Which of 14 crystals with the cubic perovskite structure has a maximum zone-centre phonon frequency without LO shift of 601.8 cm⁻¹, within 20.0 cm⁻¹? To answer this, the candidates are calculated one at a time with CHGNet 0.3.0 in the chgnet package.

For each candidate, the bulk modulus is already known from earlier calculations. The following table gives these values.

\begin{tabular}{lr}
\hline
candidate & bulk modulus (GPa) \\
\hline
MgCrO3 & 147.2 \\
MgVO3 & 182.9 \\
HfPbO3 & 169.7 \\
CsGeI3 & 20.0 \\
CsGeCl3 & 30.5 \\
SrSnO3 & 158.5 \\
PbZrO3 & 174.1 \\
MgTaO3 & 184.1 \\
CsGeBr3 & 20.7 \\
CaSnO3 & 185.5 \\
BaZrO3 & 149.2 \\
MgSnO3 & 198.3 \\
SnPbO3 & 136.5 \\
BaSnO3 & 119.5 \\
\hline
\end{tabular}

Among crystals with the cubic perovskite structure, the bulk modulus and the maximum zone-centre phonon frequency without LO shift mostly rise together. So a higher bulk modulus points to a higher maximum zone-centre phonon frequency without LO shift. This guides the next choice.

1. The search starts with HfPbO3. It gives 528.9 cm⁻¹.
2. This falls short of the target. The next crystal, CaSnO3, has a higher bulk modulus of 185.5 GPa. Its result is 687.3 cm⁻¹.
3. By a linear estimate, the target needs a bulk modulus of about 177.0 GPa. Among the remaining crystals, PbZrO3 is closest (174.1 GPa). It gives 440.4 cm⁻¹.
4. A straight line through the last two results puts the target at a bulk modulus of about 181.6 GPa. Of the candidates left, MgVO3 comes nearest, at 182.9 GPa. It gives 600.5 cm⁻¹.

This is the crystal that was looked for. The search ends here.